**Finding a target effective hole mass in crystals that contain silicon**

Which of 13 crystals that contain silicon has an effective hole mass of 1.84 mₑ, within 0.08 mₑ? We calculate the effective hole mass one candidate at a time with SCAN in VASP 6.6.1. The relaxed structures come from PBE.

The table lists the band gap of each candidate from earlier calculations.

```
candidate      structure  band gap (eV)
Si2N2O            Cmc2_1            5.4
Si3Ge7               R3m            0.6
HfSiN2O               Cm            3.5
Si4GeC5              R3m            1.5
ZrSi2GeO8           P2/m            1.9
ZnSiN2              P3m1            0.9
Zr2HfSi3C6          P31m            1.2
Si2GeSnO8           Cmmm            2.8
Hf4SiGeSn2O16       Pmmm            2.4
SiCO4                I-4            7.5
Hf2Si3C5             R3m            1.1
HfSiO4            I4_1md            3.7
SiGeO4            I4_1md            3.3
```

Among crystals that contain silicon, band gap and effective hole mass mostly rise together: a larger band gap tends to mean a larger effective hole mass. This guides our choice.

For Si2GeSnO8, the first candidate, the effective hole mass is 1.39 mₑ. The value is below the target. We move to a larger band gap and try HfSiN2O (3.5 eV), which gives 1.41 mₑ. This is too low, so we pick a crystal with a larger band gap: HfSiO4, at 3.7 eV. It gives 1.81 mₑ. The result meets the target of 1.84 mₑ, so this is our crystal.